**The biaxial strain in the (001) plane at which CaF2 (fluorite) attains a chosen minimum direct gap**

The aim here is to find the biaxial strain in the (001) plane at which CaF2 (fluorite) has a minimum direct gap of 11.37 eV to within 0.01 eV. We address this with G0W0@LDA in ABINIT 10.8.3. Before the calculations reported here, each structure was relaxed with PBEsol. Runs are available at -3, -2, -1 and 0 % and at no other settings.

A first run at −2 % returns 11.41 eV. The result is above the target, but from one run the direction to take is unclear. A run at −1 % gives 11.37 eV. The value 11.37 eV at −1 % is close enough to 11.37 eV, which completes the search in two runs.